Calculations with PBEsol in GPAW 26.7.0 are used to find the share of Os replaced by Fe at which the extinction coefficient at 193 nm of In3Os (P4_2/mnm) equals 2.514 within 0.010. Runs are restricted to 0, 25, 50 and 100 %, and the search is confined to these settings.

First, 50 %: the run gives 2.433. That is too low, and one run does not show which way to go, so a second run follows at 100 %. It gives 2.310. Drawing a straight line through the last two results puts the target near 17 %. The run at 25 %, the nearest setting, gives 2.477. A linear estimate puts the target at roughly 8 %, so the next run is at 0 %, the closest setting. It gives 2.519. That result is within the tolerance, and the search stops after four runs.

All runs are collected in the following table in the order they were carried out.

| share replaced (%) | extinction coefficient at 193 nm |
|---|---|
| 50 | 2.433 |
| 100 | 2.310 |
| 25 | 2.477 |
| 0 | 2.519 |